At what biaxial strain in the (001) plane does the mean nearest-neighbour distance of In2AsP (P-4m2) come to 2.6148 Å, within 0.0010 Å? To find out, we ran PET-OMat-S calculations in UPET at several settings. The settings open to us are 0, +0.75, +1.5 and +2.25 %, and no runs are possible in between.

At +0.75 %, the first calculation yields 2.6220 Å.

Our current value is too high. Physics points the way here: stretching a crystal usually moves its atoms apart. Following that, we moved to 0 % and obtained 2.6154 Å.

With that, the result sits within the tolerance of the target, and the search closes after two runs.